It is to be found which of 14 crystals of space group P2_13 reaches a density of states near the Fermi level of 0.97 states/eV per atom to within 0.02 states/eV per atom. For this, r2SCAN calculations in VASP are run on one candidate at a time. Relaxation of the crystal structures was carried out earlier with PBEsol.

For all candidates, the mean atomic mass is known in advance. The values are given in the following table.

```
candidate  mean atomic mass (u)
FeGe                         64
MnPb                        131
PtSi                        112
CrGe                         62
MgPt                        110
MnGe                         64
AlPd                         67
GaPd                         88
MnGa                         62
NiGe                         66
PdSi                         67
CrSi                         40
NiSi                         43
GaPt                        132
```

Among crystals of space group P2_13, a higher mean atomic mass has mostly been found together with a lower density of states near the Fermi level in earlier results. The choice of the next candidate is guided by this.

A first calculation was made for MgPt, giving 0.36 states/eV per atom.

The value is too low. The search moves to a lower mean atomic mass. For CrSi, with 40 u, the result is 0.97 states/eV per atom.

With this result, the crystal sought is identified, and the search is stopped.